At which thickness of a film with (100) faces does the ionisation energy of ZnGeN2 (Pna2_1) come to 5.474 eV, within 0.009 eV? This is determined with PBE in Quantum ESPRESSO 7.5. Calculations are available for 5.5, 8.3, 11 and 13.8 Å only.

The first calculation, at 5.5 Å, results in 5.664 eV.

A value that is too high was obtained in the first run, which used the extreme setting. Only one side is therefore left, and 11 Å is run next, giving 5.506 eV.

The direction was correct, though the target was not yet reached. At 13.8 Å, further along, 5.475 eV is obtained.

The target is thus met within the tolerance after three runs.